## The pressure at which TlPbI2Br (P4/mmm) attains a prescribed lattice parameter a

The lattice parameter a of TlPbI2Br (P4/mmm) is to be brought to 5.88 Å, within 0.02 Å, by choosing the pressure. Calculations use PET-MAD-S 1.6 in UPET. Only the settings 0, 1.5, 3 and 6 GPa are available for calculation.

At 0 GPa, the first run yields 6.30 Å.

The last result was too high. The relevant physical fact is that pressure usually shortens the lattice parameters. Accordingly, 1.5 GPa was chosen next. This run gave 6.16 Å.

The last step went the right way but not far enough. The next run, further on at 3 GPa, gives 6.05 Å.

Drawing a straight line through the last two runs gives about 5.3 GPa. At 6 GPa, the nearest available setting, the result is 5.89 Å.

This is within the tolerance. The search is complete.